### Searching among crystals of space group F222 for a chosen volume per atom

We look for a crystal with a volume per atom of 14.6 Å³, within 0.5 Å³, among 14 crystals of space group F222, calculating one candidate after another with PBE in VASP 6.6.1.

For every candidate, the mean atomic mass is known in advance:

| candidate | mean atomic mass (u) |
|---|---|
| Na2H | 15.7 |
| MoH6 | 14.6 |
| TiMoGe4 | 72.4 |
| Au2TeS3 | 103.0 |
| Si4BN3 | 20.6 |
| ZrTiSi4 | 41.9 |
| GaSeF | 55.9 |
| Be3Te2Se | 60.2 |
| Nb2SiO2 | 49.2 |
| TiTaSi4 | 56.9 |
| HoAuF4 | 73.0 |
| Ca2H5 | 12.2 |
| TiMoSi4 | 42.7 |
| Zr5Cl | 81.9 |

Previous results for crystals of space group F222 suggest a useful rule: where the mean atomic mass is higher, the volume per atom is mostly larger too. The search makes use of this. We start with MoH6, which gives 8.1 Å³. Since the value is below the target, a crystal with a higher mean atomic mass comes next. Nb2SiO2, whose mean atomic mass is 49.2 u, yields 20.9 Å³. A straight line through the last two points suggests a mean atomic mass near 32.2 u. Of those left, ZrTiSi4 (41.9 u) comes closest, and yields 15.5 Å³. The last result is too high. Going to a lower mean atomic mass means Si4BN3, with 20.6 u, and its result is 14.4 Å³. This crystal is the one the search set out to find.